Which of the crystals that contain nitrogen has the mean nearest-neighbour distance we want

The question is which of 12 crystals that contain nitrogen has a mean nearest-neighbour distance of 1.996 Å, within 0.010 Å. I calculated the mean nearest-neighbour distance for one candidate at a time, with PBEsol in VASP. The mean atomic mass is already known for each candidate. Here it is:

```
candidate,structure,mean atomic mass (u)
Zr2TaNbN4,P2_1/m,64.0
TaCrN2,Pmm2,65.2
Hf4TiCN4,R3m,83.0
Nb2PNO,P2/m,49.4
HfTi6C2N5,R3m,40.0
Si2Ge3SnN8,Imm2,36.1
VCo3N,Pm-3m,48.3
TaRuCN,P-6,77.0
AlIn2N3,P-3m1,49.8
Ta4CrW3N8,P3m1,90.0
CsNO3,R3m,39.0
Sr6BiAsN2,Fm-3m,83.8
```

Earlier results tell us something about crystals that contain nitrogen. When the mean atomic mass is higher, the mean nearest-neighbour distance is mostly larger too. I relied on that. I started with Nb2PNO, which gives 2.162 Å. The value is too high. Next came CsNO3, with a lower mean atomic mass of 39.0 u. That gives 1.631 Å. Joining the last two results with a straight line, the target falls at a mean atomic mass of about 46.1 u. Of the remaining crystals, VCo3N is closest, at 48.3 u. It gives 2.003 Å. VCo3N reaches 2.003 Å, close enough to 1.996 Å. It took three runs in total.